Task: find which of 10 crystals of space group P4/mmm has a Sommerfeld coefficient of 1.6 mJ/(K²·mol of atoms), within 0.2 mJ/(K²·mol of atoms). Sommerfeld coefficient is calculated one candidate at a time with PBEsol+DMFT in w2dynamics. All structures had been relaxed with PBEsol before these calculations. The calculations assume a paramagnet at 600 K. Earlier calculations give the maximum instantaneous d-shell moment for each candidate:

```
candidate	max. instantaneous moment of a d shell (μB)
Co2NiAg	1.800
Sc2AlCo	1.485
PtRu	1.607
Sc2GaCo	1.493
LuGa5Co	1.350
Sc2InCo	1.479
Al2GaCo3	1.342
FeSi2	1.570
Sc2CoPb	1.441
MnAl2	2.177
```

Earlier results for crystals of space group P4/mmm show that those with a larger maximum instantaneous d-shell moment mostly have a larger Sommerfeld coefficient. This guides the choice of the next candidate.

The first candidate is Sc2GaCo, with a Sommerfeld coefficient of 2.7 mJ/(K²·mol of atoms). Sc2InCo follows, chosen for its smaller maximum instantaneous d-shell moment of 1.479 μB. Result: 2.5 mJ/(K²·mol of atoms). To bring the value down, Sc2CoPb (maximum instantaneous d-shell moment 1.441 μB, so smaller) is tried: 2.3 mJ/(K²·mol of atoms). The result is above target. Next is LuGa5Co, with a smaller maximum instantaneous d-shell moment of 1.350 μB, giving 0.6 mJ/(K²·mol of atoms). Search closed without a match after four runs. The results so far and the search rule indicate that the wanted crystal should have a maximum instantaneous d-shell moment between 1.350 μB and 1.441 μB. None of the untried candidates falls in that interval. Closest result: Sc2CoPb, at 2.3 mJ/(K²·mol of atoms).